**A target substitution energy among point defects in crystals that contain oxygen**

Which of 12 point defects in crystals that contain oxygen has a substitution energy of 3.58 eV, within 0.50 eV? We calculate the substitution energy one candidate at a time with r2SCAN+rVV10 in the unnamed code. The table below lists the change in volume per atom for each candidate, taken from earlier calculations.

| candidate | crystal structure | defect | change in volume (%) |
|---|---|---|---|
| GaAgO2 | Pna2_1 | Pb-doped, cell of 32 atoms | 2.837 |
| PbTiO3 | P4mm | As-doped, cell of 30 atoms | 9.377 |
| ZnAlNO | Pmc2_1 | Cl-doped, cell of 32 atoms | 5.032 |
| ZrO2 | P2_1/c | Sn-doped, cell of 24 atoms | 0.204 |
| ZnO | zinc blende | Ag-doped, cell of 32 atoms | 1.685 |
| TiZnO3 | R3c | Bi-doped, cell of 40 atoms | 3.260 |
| Ca2SnO4 | Pbam | V-doped, cell of 28 atoms | -2.196 |
| CoPdO2 | R-3m | Al-doped, cell of 28 atoms | 0.151 |
| SrLu2O4 | Cmcm | Ca-doped, cell of 28 atoms | -1.293 |
| SrTiO3 | I4/mcm | Pt-doped, cell of 40 atoms | 0.288 |
| TaInO4 | P2/c | Ge-doped, cell of 24 atoms | -1.423 |
| Zn3CdO4 | Cm | Y-doped, cell of 32 atoms | 2.770 |

Among point defects in crystals that contain oxygen, a larger change in volume per atom has mostly gone with a higher substitution energy in earlier results, and this guides which candidate we try.

First up is Y-doped Zn3CdO4, which gives -4.22 eV.

Because the result is too low, As-doped PbTiO3 is calculated next. Its change in volume per atom of 9.377 % is larger, and it yields 6.52 eV.

That result is too high, so a crystal with a smaller change in volume per atom comes next: Cl-doped ZnAlNO, whose change in volume per atom is 5.032 %. It gives 5.35 eV.

The last value is too high. A smaller change in volume per atom points to Bi-doped TiZnO3, at 3.260 %, which gives 7.84 eV.

This step, to Bi-doped TiZnO3, went against the expected trend and away from the target. So the change in volume per atom is only part of the picture, and the search continues. With the value above the target, Pb-doped GaAgO2 is tried next for its smaller change in volume per atom of 2.837 %. The result is 3.48 eV.

The result is close enough to 3.58 eV, so we have found the crystal we were after.